The task is set for NbCu3Se2S2 (Cmm2). At which biaxial strain in the (001) plane does its strain normal to the plane come to 0.310 %, within 0.030 %? Calculations with PBE in VASP 6.6.1 are used to answer this. Only the settings -1, -0.5, +0.5 and +1 % are available for runs.

The search is started at +1 %. The result is -0.310 %. +0.5 % is chosen next. The reason is that the current value is too low and a crystal that is stretched in a plane usually gets thinner across it. The run at +0.5 % gives -0.161 %. By a linear estimate, about -1.08 % is needed. This is rounded to -1 %. There, 0.329 % is obtained. The target of 0.310 % is therefore reached within the tolerance. The search stops here.